Locating the target longitudinal speed of sound in a screen of crystals that contain niobium

Which of 10 crystals that contain niobium has a longitudinal speed of sound of 6.4 km/s, within 0.1 km/s? We calculate the longitudinal speed of sound for one candidate at a time, with PET-OMat-S in UPET 0.3.1. The candidates and their known mean atomic masses are listed below.

```
candidate,structure,mean atomic mass (u)
Nb5S4,I4/m,65.9
TaNbV2C4,C2/m,53.0
Ti2NbCN2,I4mm,38.1
Ta2NbCN2,P3m1,82.5
Hf2Nb3C2N3,C2/m,70.2
NbWSi4,Cmmm,64.8
NbW4,Fmmm,165.7
NbZn2Fe,P4/mmm,69.9
Ta2NbAl9,Fmmm,58.1
TaNb2W5,I4/mmm,160.7
```

For crystals that contain niobium, earlier results link a higher mean atomic mass mostly to a lower longitudinal speed of sound. The next candidate is chosen accordingly.

Run 1, NbZn2Fe: 5.0 km/s. Since the value is too low, we pick Ti2NbCN2, whose mean atomic mass is lower at 38.1 u. The result is 8.8 km/s. A straight line through the last two results puts the target at a mean atomic mass of about 58.2 u. Of the remaining candidates, Ta2NbAl9 comes nearest (58.1 u) and gives 6.4 km/s. This crystal is therefore the one looked for. Search complete after three runs.